The question in this section is which of 12 films that contain calcium has a surface energy of 1.24 J/m², to within 0.03 J/m². The surface energy was calculated one candidate at a time with MACE-MPA-0 in MACE 0.3.16. Values of the mean nearest-neighbour distance from earlier calculations are available for all the candidates and are listed in the table.

```
candidate         crystal structure    film  mean nearest-neighbour distance (Å)
CaZn2SbAs(11-20)               P3m1   8.5 Å                                2.675
Ca3AsN(001)                    Pnma   6.7 Å                                2.431
SrCa2BiP(110)                P4/mmm   6.1 Å                                2.894
SrCaO2(11-20)                 P-6m2   6.8 Å                                2.298
CaAlSi(11-20)                 P-6m2   8.4 Å                                2.681
CaSb2O6(11-20)                P-31m  10.6 Å                                2.024
CaHfSi2(010)                   Amm2   4.0 Å                                2.625
CaB6(110)                     Pm-3m  14.6 Å                                1.861
Ca2CuCl2O2(100)              I4/mmm   5.7 Å                                2.326
CaSi(001)                      Cmcm   7.8 Å                                2.724
Ca4P2O(100)                  I4/mmm   6.7 Å                                2.542
CaMn2Ge2(100)                I4/mmm   5.9 Å                                2.549
```

In earlier results for films that contain calcium, the mean nearest-neighbour distance and the surface energy mostly move in opposite directions, with a larger mean nearest-neighbour distance going with a lower surface energy, and this guided the choice.

First, Ca2CuCl2O2(100) was calculated, and the result is 0.89 J/m². The value is below the target, so the next candidate has a smaller mean nearest-neighbour distance. This is CaSb2O6(11-20) (2.024 Å), which gives 1.26 J/m². This is within the tolerance, so this crystal is the one that was being looked for.